For CaMgF4 (P4/mmm), I determine with PBE calculations in GPAW the biaxial strain in the (100) plane at which the volume per atom comes to 12.256 Å³ within 0.020 Å³. Only the settings -2, -1, 0, +1 and +2 % could be computed, so the answer has to be chosen from among them.

A first calculation at 0 % results in 12.185 Å³. At this point my result was too low. It is known that stretching a crystal usually gives it more volume, so the next setting I chose was +2 %, and it yielded 12.437 Å³.

A linear estimate from the last two points gives about +0.6 %. I therefore run at +1 %, the nearest available setting, and get 12.309 Å³. Neither 0 % nor +1 % reaches 12.256 Å³ within the tolerance, although these neighbouring settings enclose it. I therefore report +1 %, whose result of 12.309 Å³ is the closest. From a linear interpolation between the two results, the target would be met at about +0.6 %.